Here we search among 11 crystals that contain lithium for a net spin moment per atom of 1.130 μB. A result within 0.020 μB counts as a match. We calculate the candidates one after another with PBEsol in SIESTA. The table below lists the density of states near the Fermi level of each candidate, known from earlier calculations.

```
candidate	DOS within 0.2 eV of the Fermi level (states/eV per atom)
Cs2LiMnF6 (Fm-3m)	0.473
LiVNCl (P-6m2)	0.476
Li2NbOsO6 (R3)	0.549
Rb2LiMnF6 (Fm-3m)	0.450
Li2TiNiS4 (P2/m)	0.509
Li2CoCuO4 (I-4m2)	0.690
Li2FeCuO4 (I-4m2)	0.484
LiNiO2 (P-4m2)	0.602
LiMnPd2 (Heusler)	0.275
LiFePd2O4 (C2/m)	0.429
K2LiMnF6 (Fm-3m)	0.436
```

Earlier results for crystals that contain lithium show that those with a higher density of states near the Fermi level mostly have a smaller net spin moment per atom. We can use this to guide our choice among the candidates.

We begin the search with LiVNCl. The result is 0.088 μB.

Since the value is too low, a crystal with a lower density of states near the Fermi level is chosen next. This is LiMnPd2, with 0.275 states/eV per atom, and it gives 1.118 μB.

Because this result is within the tolerance, this crystal is the one we were looking for.